Find the biaxial strain in its plane for which the minimum optical phonon frequency of C (single layer) equals 812 cm⁻¹, within 1 cm⁻¹. The calculations use AM05 and run in SIESTA 5.4.2. The runs can be done at -1.6, -0.8, 0, +0.8 and +1.6 %. No other settings are possible.

First, a run at 0 %. This gives 815 cm⁻¹. Too high. With one point we cannot tell which way to move. So we try +0.8 %. The result is 818 cm⁻¹. By a linear estimate, the target is reached at about -0.80 %. We take -0.8 %, the nearest setting. The run gives 812 cm⁻¹. This value is close enough to the target of 812 cm⁻¹. The search stops here.